Tuning ScInW2O8 (P-3m1) to a wanted density by varying the pressure

At what pressure does ScInW2O8 (P-3m1) reach a density of 5.746 g/cm³, to within 0.030 g/cm³? Calculations with r2SCAN in the unnamed code can settle this. Only the following settings are available for the runs: 0, 2, 4, 6 and 8 GPa.

Starting at 0 GPa, the run gives 5.042 g/cm³. The value so far is too low. Since pressure raises the density, the next setting to try is 2 GPa, and that gives 5.300 g/cm³.

A straight line through the last two runs reaches the target at about 5.5 GPa. The nearest available setting is 6 GPa, which gives 5.662 g/cm³. We moved toward the target but didn't reach it, so I continued to 8 GPa, which gives 5.808 g/cm³. Between 6 GPa and 8 GPa the result passes through 5.746 g/cm³, yet both land outside the tolerance. There is no setting in between to try. Of the two, 8 GPa comes closer, giving 5.808 g/cm³. Interpolating linearly, the target would be reached at roughly 7.2 GPa.